The mean nearest-neighbour distance of Zn3CdS4 (Pm) is to be brought to 2.373 Å, within 0.001 Å, by adjusting the biaxial strain in the (100) plane. Each setting is calculated with PET-OMat-S using UPET. Calculations are available only at the following settings: -2.4, -1.6, -0.8 and 0 %.

At 0 %, the first run yields 2.379 Å.

The next run uses -0.8 % and gives 2.373 Å. This choice follows from the value so far being too high, since stretching a crystal usually moves its atoms apart.

That is close enough to 2.373 Å, and no further runs are made. In total two runs were needed.